Looking for the right density among crystals of space group R3m that contain tungsten

We're looking among 11 crystals of space group R3m that contain tungsten for one with a density of 9.8 g/cm³, to within 0.2 g/cm³. We work through them one by one, using PET-OMat-S in UPET.

What we do know up front is the mean atomic mass of every candidate:

\begin{tabular}{lr}
\hline
candidate & mean atomic mass (u) \\
\hline
Hf3TiW8 & 171 \\
Ta3WMo3 & 145 \\
TiVWC2 & 61 \\
ZrWBC & 74 \\
CrWMoC2 & 71 \\
V2Ni9W & 68 \\
Ta3VWC5 & 84 \\
AlCo8W3 & 87 \\
HfNbW2C3 & 96 \\
ZrHfWMo3 & 124 \\
V2Ir9W & 168 \\
\hline
\end{tabular}

Earlier results for crystals of space group R3m that contain tungsten show that those with a higher mean atomic mass mostly have a higher density. We can use that to guide the choice.

The first candidate is ZrWBC, which gives 10.3 g/cm³.

Too high. Next is V2Ni9W, whose mean atomic mass is lower at 68 u, and it gives 9.8 g/cm³.

This one meets the target of 9.8 g/cm³ within the tolerance, which makes it the crystal we were after.